Here we look for a strain along [001] under uniaxial stress that brings the mean nearest-neighbour distance of Hf3NbC2N2 (Cm) to 2.240 Å. The tolerance is 0.001 Å. The runs use PET-MAD-S 1.6 in UPET. The calculations can be done at -4.5, -3, -1.5 and 0 %. No other settings are available.

The first try is at 0 %, and it gives 2.248 Å.

The last value was too high. Since stretching a crystal usually moves its atoms apart, the right move is toward −3 %. The result there is 2.232 Å.

A straight line through the last two runs reaches the target at about −1.5 %. The nearest available setting is −1.5 %. It gives 2.240 Å.

This is close enough to the target of 2.240 Å, and we stop after three runs.